Which of 14 films that contain gallium has an ionisation energy of 4.474 eV, within 0.030 eV? We calculate the ionisation energy one candidate at a time with TPSS in VASP. All crystal structures used here come from an earlier relaxation with PBE.

Known values of the band gap, taken from earlier calculations, are given for all candidates in the table.

```
candidate          crystal structure                     film  band gap (eV)
AlGaIn2N4(11-20)                P3m1                    6.7 Å            1.0
AlGaInAs3(100)                  Imm2                    8.3 Å            1.1
AlGa2Sb2As(010)                    –   9 Å, As at the surface            0.8
Al2GaSb3(010)                   Imm2                   19.8 Å            0.7
Ga4SbAsP2(100)                     –   8 Å, Sb at the surface            1.5
Al5GaAs4P2(010)                   Cm                   18.0 Å            1.0
GaAlN2(100)                        –  10 Å, Al at the surface            2.4
GaInAs2(11-20)                   R3m                    8.4 Å            1.0
Al2Ga4Sb4AsP(010)                  –    9 Å, P at the surface            0.8
Ga4AsP2N(100)                      –    8 Å, N at the surface            1.5
Al2Ga3SbN6(100)                    –  10 Å, Sb at the surface            2.3
Ga2AsP(100)                        –   8 Å, As at the surface            1.6
GaInSb2(11-20)                  P3m1                    9.1 Å            1.0
GaSb(110)                zinc blende                   13.2 Å            0.4
```

Among films that contain gallium, a larger band gap has mostly gone with a higher ionisation energy in earlier results, and the search uses this as a guide.

The first candidate is AlGaInAs3(100), with an ionisation energy of 5.017 eV. Above target, so we choose a smaller band gap. GaSb(110) (0.4 eV) gives 4.483 eV. The search is therefore over: this crystal meets 4.474 eV.